Search over biaxial strain in the (001) plane for a target density in Ga3AlAs4 (P-43m)

At what biaxial strain in the (001) plane does the density of Ga3AlAs4 (P-43m) come to 4.768 g/cm³, within 0.009 g/cm³? To answer this, we carried out PET-OMAD-S calculations with UPET 0.3.1. Runs could be performed only at -1.2, 0, +1.2 and +2.4 %.

At 0 %, the first calculation yields 4.881 g/cm³. At this point the value is too high. It is known that stretching a crystal usually lowers its density. Following this, we chose +2.4 %, which gives 4.769 g/cm³. The result falls within the tolerance, which completes the search after two runs.